Using PBE0@PBE in GPAW 26.7.0, we will search for the share of S replaced by Se at which the band gap of CdZnS2 (P-4m2) comes to 3.040 eV, allowing a deviation of 0.040 eV. As a preparation step, all crystal structures were relaxed with PBE. Before you choose, check which settings are available. The calculations exist only for 0, 25, 50, 75 and 100 %.

The first calculation, at 75 %, gives 2.372 eV.
That is too low. With only one run, we do not yet know which way to go, so a second run is made at 50 %. It gives 2.633 eV.
Next, we draw a straight line through the last two points. It meets the target near 11 %, so we run at 0 %, the closest setting, and get 3.060 eV.
Here the result matches the target of 3.040 eV within the tolerance, and the search ends.